This search asks which biaxial strain in the (001) plane gives NaLiMn2S4 (Pm) a density of states near the Fermi level of 0.45 states/eV per atom, to within 0.01 states/eV per atom. Each step is a PBE calculation in VASP 6.6.1. Each candidate setting must come from this list: -4.5, -3, -1.5 and 0 %.

At 0 %, the calculation returns 0.55 states/eV per atom. No setting lies past the first one, and that first run gives a value that is too high. The search therefore turns to the remaining side and tries -3 %, which produces 0.45 states/eV per atom. The value falls inside the tolerance around the target, which ends the search after two runs.